The aim was to find the pressure at which BP (zinc blende) has a band gap of 1.051 eV, to within 0.008 eV, using PBE+rVV10L calculations in VASP 6.6.1. Calculations are available only at 0, 5, 10 and 20 GPa, so the answer is limited to these settings.

The first run, at 0 GPa, gives 1.198 eV.

With the first run at an extreme setting giving too high a value, there was only one way to go, and 5 GPa was run next, giving 1.156 eV.

By a linear estimate from the last two results the target lies near 17.5 GPa, so the next run was at 20 GPa, the closest available, giving 1.046 eV.

The result falls within the tolerance, so no further runs are needed. In total the search took three runs.